This search looked for a crystal among 13 crystals of space group Cmmm whose mean nearest-neighbour distance was 1.841 Å to within 0.030 Å. Each candidate was calculated separately with SevenNet-l3i5 in SevenNet. For each candidate, the mean atomic mass was known beforehand:

| candidate | mean atomic mass (u) |
|---|---|
| LuAlB4 | 40.9 |
| MoSnO4 | 46.4 |
| Fe6Ni3Ir2Ru | 83.1 |
| GaAuTe2 | 130.5 |
| AlFe2B2 | 32.1 |
| BiVO4 | 54.0 |
| TiSiO4 | 23.3 |
| SnSiO4 | 35.1 |
| CoWMoB2 | 72.1 |
| MnAl4NiRh2 | 53.4 |
| ZrTi2N | 50.2 |
| YNbO4 | 41.0 |
| Ba3CaSi8 | 56.4 |

Among crystals of space group Cmmm, a higher mean atomic mass had mostly gone with a larger mean nearest-neighbour distance in earlier results, and the choice was guided by this.

For the first candidate, MnAl4NiRh2, the calculated mean nearest-neighbour distance was 2.560 Å. To bring the value down toward the target, TiSiO4 was taken next for its lower mean atomic mass of 23.3 u. The result was 1.836 Å. This crystal met the tolerance, and the search ended with it. In total, two runs were made.